Adjustment of biaxial strain in the (001) plane to a target in-plane stress in AlInSbAs (Pmm2)

For AlInSbAs (Pmm2), the biaxial strain in the (001) plane is sought at which the in-plane stress equals -0.814 GPa within a tolerance of 0.080 GPa. The calculations use PBE in GPAW. At settings other than -1, -0.5, +0.5 and +1 %, no runs could be done.

The first run, at +1 %, gives 0.729 GPa. The current result is too high, and more stretching needs more tensile stress. This fixes the side on which the next setting is chosen. At -0.5 % the calculation gives -0.383 GPa.

A straight line fitted through the two latest points meets the target near -1.08 %. The closest setting available, -1 %, yields -0.779 GPa. The deviation from the target is now within the tolerance, and the search is concluded.